## The pressure at which LaScAl2O6 (Imm2) reaches a given lattice parameter a

Search for the pressure that brings the lattice parameter a of LaScAl2O6 (Imm2) to 5.247 Å, within 0.002 Å. The values are calculated with PBEsol in Quantum ESPRESSO 7.5. The calculations can be done at 0, 1.5, 3 and 4.5 GPa and at no other setting.

First run: 0 GPa, giving 5.287 Å. Because pressure usually shortens the lattice parameters and the current value is too high, the next setting to try is 3 GPa. This yields 5.260 Å.

A straight line through the last two runs reaches the target at about 4.4 GPa. The nearest available setting is 4.5 GPa. It gives 5.247 Å. This lies within the tolerance. The search ends.